Calculations with LDA in CP2K 2026.2 are used, one candidate at a time, to find which of 11 crystals of space group I-42m has a minimum direct gap of 4.1 eV to within 0.1 eV.

Each candidate's mean atomic mass is known in advance, as the following table shows.

```
candidate,mean atomic mass (u)
K3VO4,29
K2GaInSe4,72
KTl2AsO4,73
ZrZnCu2Se4,75
Al2SnPbO6,48
MgCd2HgSe4,96
Mg2GaAgSe4,68
CdAg2SiTe4,108
KAg2SbTe4,111
Na3VO4,23
Si7C,26
```

Within crystals of space group I-42m, earlier results show that the minimum direct gap is mostly smaller where the mean atomic mass is higher. This tendency guides the selection.

A first calculation for ZrZnCu2Se4 yields 0.8 eV.

Too low a result points to a lower mean atomic mass, and Na3VO4, at 23 u, is calculated next, yielding 4.1 eV.

This crystal is therefore the one that was sought.